The task is to determine the strain along [100] under uniaxial stress that brings the density of GaRu2Bi (P2_1) to 11.880 g/cm³, allowing a deviation of 0.005 g/cm³. Each run is an r2SCAN calculation in VASP 6.6.1. Consider only -1.5, -0.75, 0, +0.75 and +1.5 %, since runs at any other setting are not possible here.

At −0.75 %, the calculation yields 11.920 g/cm³. The current result is too high. It is known that stretching a crystal usually lowers its density. The search therefore moves to 0 %, which gives 11.895 g/cm³. From the last two runs, a linear estimate gives +0.45 %. The run at the nearest setting, +0.75 %, yields 11.871 g/cm³. The settings 0 % and +0.75 % are neighbours, and the target 11.880 g/cm³ lies between their results, but neither result is within the tolerance. The closer of the two is +0.75 %, with 11.871 g/cm³. Linear interpolation between the two results reaches the target at about +0.47 %.